# Finding the biaxial strain in the (10-10) plane that gives YB2 (P6/mmm) the wanted density

Question: which biaxial strain in the (10-10) plane brings the density of YB2 (P6/mmm) to 4.915 g/cm³, within 0.010 g/cm³? We use r2SCAN calculations in the unnamed plane-wave code to find out. You can run the calculation at -1.5, -0.75, 0, +0.75 and +1.5 %, but at no other setting.

The search starts at 0 %, with a result of 5.037 g/cm³. With +0.75 % we get 4.974 g/cm³. We chose this setting because the last value was too high and stretching a crystal usually lowers its density. A straight line through the last two runs reaches the target at about +1.45 %. The nearest available setting is +1.5 %. It gives 4.913 g/cm³. The result is within the tolerance. The search is done.

All runs are collected in the following table, in the order in which they were made.

| strain (%) | density (g/cm³) |
|---|---|
| 0 | 5.037 |
| 0.75 | 4.974 |
| 1.5 | 4.913 |